Among 9 crystals that contain aluminium, a crystal is sought whose maximum zone-centre phonon frequency without LO shift lies within 20 cm⁻¹ of 198 cm⁻¹. The maximum zone-centre phonon frequency without LO shift is obtained candidate by candidate from PBE calculations in VASP 6.6.1.

Earlier calculations provide the volume per atom for every candidate, as set out in the following table.

```
candidate              volume per atom (Å³)
MgAlAu (half-Heusler)                20.234
ZnAlGaO4 (R3m)                       10.699
La3Al (Cu3Au type)                   30.965
AlAuS2 (P6_3/mmc)                    19.832
Al2RhMo (P4/mmm)                     14.432
AlNiWMo (F-43m)                      14.438
VAl (P4/mmm)                         14.280
AlSn (WC type)                       25.387
Al2BSb2As (P3m1)                     24.089
```

Earlier results for crystals that contain aluminium show that those with a larger volume per atom mostly have a lower maximum zone-centre phonon frequency without LO shift, and this guides the choice of candidates.

The first candidate is ZnAlGaO4, whose maximum zone-centre phonon frequency without LO shift comes out as 696 cm⁻¹. As the value is too high, the search moved to a larger volume per atom, taking AlSn (25.387 Å³). The outcome was 221 cm⁻¹. Since the value exceeds the target, the next candidate was chosen with a larger volume per atom. This is La3Al, at 30.965 Å³, and the result was 141 cm⁻¹. After three runs, the search is closed without a suitable crystal. The results obtained, read together with the guiding rule, place the required volume per atom between 25.387 Å³ and 30.965 Å³. No untried candidate lies within these bounds. The nearest value recorded was 221 cm⁻¹, for AlSn.